**Searching crystals of space group P2/m for a given longitudinal speed of sound**

The runs below search 10 crystals of space group P2/m for one whose longitudinal speed of sound is 8.38 km/s, allowing 0.10 km/s either way. Each run covers one candidate and uses PBEsol in VASP 6.6.1. Listed below is the volume per atom for each candidate, known from calculations carried out earlier.

\begin{tabular}{lr}
\hline
candidate & volume per atom (Å³) \\
\hline
CaY2Te2Se2 & 30.50 \\
YSc2GaN4 & 11.68 \\
ScAlGa2N4 & 9.63 \\
SiGeSn2O8 & 10.37 \\
SrCaBrN & 22.06 \\
PtSnO4 & 11.47 \\
Y3Sc2AlN6 & 12.32 \\
Mg4ZnCdO6 & 10.06 \\
Sc2AlGa3N6 & 9.90 \\
Y2Sc2AlInN6 & 12.12 \\
\hline
\end{tabular}

Within crystals of space group P2/m, previous results show an opposite trend between the two properties: as the volume per atom increases, the longitudinal speed of sound mostly decreases. The next candidate is chosen with this in mind.

The search begins with CaY2Te2Se2, which gives 3.86 km/s.

That is below the target. The next candidate therefore has a smaller volume per atom: PtSnO4, at 11.47 Å³, which gives 5.87 km/s.

To bring the result up, the search picks a crystal with a smaller volume per atom: ScAlGa2N4 (9.63 Å³). It gives 8.43 km/s.

This crystal fits the search, and no further candidates are needed.